Using PBEsol in GPAW, we looked for the share of Sb replaced by Bi at which the film height of Sb2Se3 (single layer) equals 6.83 Å to within 0.01 Å. Runs are only possible at the following settings: 0, 16.7, 66.7, 83.3 and 100 %.

A first run at 83.3 % comes out at 6.95 Å.

Because the result is too high and the trend is not yet known, a second calculation follows at 100 %, with 6.98 Å.

A straight line through the last two runs reaches the target at about 17 %. The nearest available setting is 16.7 %, and it gives 6.87 Å.

The change was in the right direction but not large enough, so the next run at 0 % goes further and gives 6.84 Å.

This lies within the tolerance of the target, so the search ends here, after four runs.